Si3N4 (I-43d): finding the pressure that gives a chosen mean nearest-neighbour distance

We seek the pressure at which the mean nearest-neighbour distance of Si3N4 (I-43d) comes to 1.7245 Å, within 0.0010 Å. Each run is a calculation with PBEsol in Quantum ESPRESSO 7.5. Calculations can be run only at the settings 0, 4, 8, 12 and 16 GPa.

A first calculation at 16 GPa gives 1.7182 Å. The value so far is too low. It is known that pressure usually brings the atoms closer together. The next setting is therefore 12 GPa, on the side this points to. It gives 1.7250 Å.

This lies within the tolerance. The search ends here. An interpolation between the runs places the exact value of 1.7245 Å near 12.29 GPa.